### Matching a wanted transverse speed of sound among crystals of four elements

We look for a crystal among 10 crystals of four elements with a transverse speed of sound of 3.2 km/s, to within 0.1 km/s. Each run covers one candidate, with MACE-MPA-0 in MACE 0.3.16. Earlier calculations give the following volume per atom for the candidates:

| candidate | structure | volume per atom (Å³) |
|---|---|---|
| In2CdGeSb4 | I-42m | 34.39 |
| CaMgGe4O10 | P1 | 11.40 |
| MnWAsP | P3m1 | 14.21 |
| Nb2WCN2 | P3m1 | 10.74 |
| K4AgAuBi2 | C2/m | 36.41 |
| Ti2Cr6CN3 | C2 | 10.22 |
| Nb6AlSiC4 | P-6m2 | 13.36 |
| La4Zr2SiO12 | R-3 | 12.99 |
| Sr2ScRuO6 | Fm-3m | 13.15 |
| LaInRh2Sn | I4mm | 22.92 |

The choice is guided by earlier results for crystals of four elements: there, a larger volume per atom mostly means a lower transverse speed of sound.

Starting with Ti2Cr6CN3, we obtain a transverse speed of sound of 3.4 km/s.

Since the value is too high, we pick CaMgGe4O10, whose volume per atom is larger at 11.40 Å³. The result is 3.9 km/s.

Contrary to the rule of thumb, CaMgGe4O10 moved the result away from the target. Volume per atom alone does not decide it, and we go on. Since the value is too high, we pick MnWAsP, whose volume per atom is larger at 14.21 Å³. The result is 3.1 km/s.

With the target, 3.2 km/s, met, this is the crystal sought. The search ends after three runs.